At which pressure does the minimum direct gap of H11C23S2O2F5 (P-1) come to 1.563 eV, to within 0.004 eV? We answer this question with MS0 calculations in VASP 6.6.1. Before these calculations, the structures were relaxed with a different method, rVV10. Only the settings 0, 0.5, 1, 1.5 and 2 GPa may be used for runs. Intermediate values are not accessible.

The first run, at 0 GPa, gives 1.683 eV. The first run was made at the extreme setting, and the value obtained is too high. Only settings on one side remain, so 0.5 GPa is taken next. It gives 1.655 eV.

A linear estimate from the last two results places the target near 2.14 GPa. We therefore run at 2 GPa, the nearest setting available, and obtain 1.566 eV. The result therefore meets the target within the tolerance. In total, three runs were needed.